## Finding the biaxial strain in the (0001) plane at which BaLiAs (P-6m2) reached the in-plane stress we wanted

What we set out to find was the biaxial strain in the (0001) plane that brought the in-plane stress of BaLiAs (P-6m2) to -2.450 GPa within 0.200 GPa, using PBEsol calculations in Quantum ESPRESSO 7.5. Only the settings -2.4, -1.2, +1.2 and +2.4 % are admissible for the calculations.

The first run, at +1.2 %, gave 1.099 GPa. At this point the value was too high. We knew that more stretching needs more tensile stress, so we moved to -1.2 %, which gave -1.193 GPa. From the last two runs, a linear estimate gave about -2.5 %. We could not run exactly there, so we took -2.4 % and got -2.490 GPa. This result was close enough to the target of -2.450 GPa, and the search ended after three runs.